The task is to find the biaxial strain in the (001) plane at which Yb2Ti2O7 (Fd-3m) has a volume per atom of 11.638 Å³, within 0.030 Å³. The runs use PBEsol in VASP. At settings other than 0, +1.5, +3 and +4.5 %, no runs are possible.

The first run, at 0 %, gives 11.175 Å³. So far the result is too low, and stretching a crystal usually gives it more volume. This points to +1.5 % as the next setting. It gives 11.399 Å³. A straight line through the last two runs reaches the target at about +3.1 %. The nearest available setting is +3 %, which gives 11.625 Å³. The search therefore ends here, after three runs, with a result close enough to 11.638 Å³.

For reference, here are all the runs in the sequence in which they were made.

| strain (%) | volume per atom (Å³) |
|---|---|
| 0 | 11.175 |
| 1.5 | 11.399 |
| 3 | 11.625 |